Among 12 crystals of space group R-3m, the aim is to find one with a band gap of 1.631 eV, within 0.100 eV, by calculating the band gap with PBEsol in FLEUR MaX-R8.1 for one candidate after another. All structures had first been relaxed with HSE06. Already known for each candidate is the mean atomic mass, given in the following table.

| candidate | mean atomic mass (u) |
|---|---|
| NbCuN2 | 46 |
| LiGaO2 | 27 |
| NaGaO2 | 31 |
| GaCuS2 | 49 |
| SrZrN2 | 52 |
| BaSnF6 | 46 |
| NbAuN2 | 79 |
| BaReF6 | 55 |
| NbAgN2 | 57 |
| Li4IN | 28 |
| LaCuO2 | 59 |
| ScAuTe2 | 124 |

Since earlier results for crystals of space group R-3m show a higher mean atomic mass mostly going with a smaller band gap, the candidates are chosen accordingly.

For SrZrN2, the first candidate, the result is 0.202 eV. Since the result is too low, the next candidate has a lower mean atomic mass. This is LiGaO2, at 27 u, and it gives 2.772 eV. By a linear estimate from the last two results, the target corresponds to a mean atomic mass of about 38 u. The closest remaining candidate, NaGaO2 at 31 u, gives 1.246 eV. Too low a result calls for a lower mean atomic mass, and Li4IN, with 28 u, gives 1.688 eV. The crystal thus meets the target within the tolerance, and the search ended.